We want to find the share of Sr replaced by Ba at which Sr2NbAlO6 (P4/mmm) has a lattice parameter c of 7.7897 Å, give or take 0.0100 Å. To get there we run r2SCAN calculations in the unnamed plane-wave code. The settings we can run are 0, 25, 50, 75 and 100 %, and those are the only ones available to us.

At 25 %, our first calculation comes out at 7.8406 Å.
The value is above the target, and one point doesn't show us the direction. A second run at 75 % gives 7.9450 Å.
A straight line through the last two runs reaches the target at about 1 %. The nearest setting we can use is 0 %, and it gives 7.7913 Å.
That is within the tolerance of the target, so the search ends here.